Calculations with PBE in GPAW are used to determine the biaxial strain in the (100) plane at which CaCdF4 (P4/mmm) reaches a volume per atom of 13.940 Å³, allowing a deviation of 0.020 Å³. Calculations are available only at -1.6, -0.8, 0, +0.8 and +1.6 %, so the answer can be given only in terms of these settings.

A first calculation at 0 % gives a value of 13.828 Å³. The value obtained so far is too low, and since stretching a crystal usually gives it more volume, the next run was placed at +0.8 %, which gave 13.935 Å³. No further calculation is required, as this result already lies within the tolerance.